Runs with AM05 in SIESTA are used to pin down the biaxial strain in its plane at which the mean nearest-neighbour distance of C (single layer) equals 1.4262 Å, to within 0.0020 Å. Runs can only be done at -1.6, -0.8, 0, +0.8 and +1.6 %. Nothing in between is available.

At 0 % the calculation returns 1.4381 Å. Current result too high. Physically, stretching a crystal usually moves its atoms apart. That points towards -0.8 %, which returns 1.4266 Å. This meets the target of 1.4262 Å to within the tolerance, and the search ends.